At what share of Se replaced by Te does ZrHfSe2S2 (single layer) have a mean nearest-neighbour distance of 2.6292 Å, within 0.0030 Å? PBEsol runs in GPAW are used to find out. Runs are possible only at 0, 25, 50, 75 and 100 %.

Starting at 25 % yields 2.5931 Å. Too low so far. With a single point the direction is unknown, so 0 % is tried next, giving 2.5803 Å. By a linear estimate, the target lies near 96 %. The next run uses the nearest setting, 100 %, and returns 2.6479 Å. A straight line through the last two runs reaches the target near 72 %. The nearest available setting is 75 %, which gives 2.6275 Å. This lies within the tolerance. Done in four runs.

The table gives every run, in order of execution.

| share replaced (%) | mean nearest-neighbour distance (Å) |
|---|---|
| 25 | 2.5931 |
| 0 | 2.5803 |
| 100 | 2.6479 |
| 75 | 2.6275 |